# Screening crystals of space group Cm that contain phosphorus for a chosen minimum direct gap

We have 13 crystals of space group Cm that contain phosphorus, and we want the one whose minimum direct gap comes to 0.64 eV, give or take 0.06 eV. Each candidate gets its own r2SCAN calculation in VASP 6.6.1.

From earlier calculations, we already know the mean nearest-neighbour distance of each candidate:

| candidate | mean nearest-neighbour distance (Å) |
|---|---|
| Al6SbAs2P3 | 2.41 |
| Al5InAs5P | 2.45 |
| AlIn6As6P | 2.57 |
| AlGa3AsP3 | 2.37 |
| Al5GaSb2P4 | 2.42 |
| Ga5As4P | 2.42 |
| AlB3P2N2 | 1.75 |
| Al2In4SbP5 | 2.48 |
| AlGa5P6 | 2.36 |
| ScAl2B5P8 | 2.08 |
| Al2GaInSbAsP2 | 2.47 |
| Ga2B3P2N3 | 1.72 |
| Al5In2As6P | 2.46 |

We can use a trend from earlier results: among crystals of space group Cm that contain phosphorus, when the mean nearest-neighbour distance goes up, the minimum direct gap mostly goes down. So when the minimum direct gap should be smaller, we pick a candidate whose mean nearest-neighbour distance is larger.

Starting with AlB3P2N2, the minimum direct gap is 1.08 eV.

Too high. ScAl2B5P8, whose mean nearest-neighbour distance is 2.08 Å, is larger in mean nearest-neighbour distance and gives 0.62 eV.

This is the one, so we stop the search here.